## Search among crystals that contain selenium for a given width of the top valence band

Calculations with r2SCAN+rVV10 in the unnamed plane-wave code were made for one candidate after another, to find among 9 crystals that contain selenium one with a width of the top valence band of 2.3 eV within 0.1 eV. The following table gives the shortest interatomic distance of the candidates, as found in earlier calculations.

| candidate | shortest distance (Å) |
|---|---|
| GeSe (GeS type) | 2.56 |
| Bi2Te2Se (R-3m) | 3.04 |
| GaSe (P6_3/mmc) | 2.43 |
| SnSe (GeS type) | 2.76 |
| MoSe2 (2H-MoS2 type) | 2.53 |
| WSe2 (2H-MoS2 type) | 2.53 |
| InSe (P6_3/mmc) | 2.64 |
| SnSe2 (CdI2 type) | 2.71 |
| Bi2Se3 (tetradymite) | 2.85 |

The choice of candidates followed earlier results for crystals that contain selenium, in which a larger shortest interatomic distance mostly came with a smaller width of the top valence band. The first candidate was MoSe2, with a width of the top valence band of 1.4 eV. This was too low, so a crystal with a smaller shortest interatomic distance came next: GaSe, with 2.43 Å. It gave 2.3 eV. The result matched the target of 2.3 eV within the tolerance, so this crystal was the one sought.